Among 11 films that contain silicon, a crystal with an ionisation energy of 9.432 eV, within 0.200 eV, was sought. The ionisation energy was calculated for one candidate at a time with HSE06@PBE in GPAW. Structural relaxation was carried out beforehand with PBE. The band gap of each candidate, taken from earlier calculations, is listed below.

```
candidate       crystal structure             film  band gap (eV)
MgSiO3(0001)                  R-3            4.6 Å            4.8
Si5Ge(100)                   Imm2  3.9 Å, H-capped            2.9
Si2GeN4(010)               P2_1/m            4.5 Å            1.8
Ge2SiN4(010)               P2_1/m            7.6 Å            2.1
SiGe2(001)                   Cmcm  9.9 Å, H-capped            1.1
SiGeO4(100)                    C2            4.2 Å            6.1
SiPbC2(11-20)              P6_3mc            6.8 Å            0.9
ZrSiO4(110)                 F-43m            8.8 Å            2.8
SiO2(100)                P4_32_12            7.6 Å            7.4
Y2Si3N4O3(100)            P-42_1m            3.8 Å            3.8
BaSiN2(001)                  Cmce            3.8 Å            2.3
```

Within films that contain silicon, earlier results link a larger band gap to a higher ionisation energy in most cases. The candidates were chosen on this basis.

For SiGe2(001), the first candidate, the calculated ionisation energy is 4.698 eV. This is below the target, so a crystal with a larger band gap was chosen next: SiGeO4(100), whose band gap is 6.1 eV. It gives 9.554 eV. This crystal meets the criterion, and the search stops here.